This section identifies which of 8 crystals that contain platinum has a density of 4.468 g/cm³, within 0.300 g/cm³. The density is calculated for one candidate at a time with r2SCAN in VASP 6.6.1. Already known for all candidates is the mean atomic mass, shown in the table below.

```
candidate       structure  mean atomic mass (u)
InPt3          Cu3Au type                175.01
CoNiPtSi6            P3m1                 53.47
CoCuPt               I4mm                105.85
Ti4PdPt3Si4         P-43m                 82.96
AlPtMo6              Pm-3                 99.72
CdPtTeSe           P4/mmm                128.52
Cs2PtH6             Fm-3m                 51.88
YPtGe        half-Heusler                118.87
```

In earlier work on crystals that contain platinum, crystals with a higher mean atomic mass were mostly found to have a higher density. The search uses this tendency to select candidates. For the first candidate, CoCuPt, the calculation gives 13.698 g/cm³. A result above the target calls for a crystal with a lower mean atomic mass. The next candidate, Cs2PtH6 (51.88 u), gives 4.279 g/cm³. This crystal is therefore the one sought, and the search ends.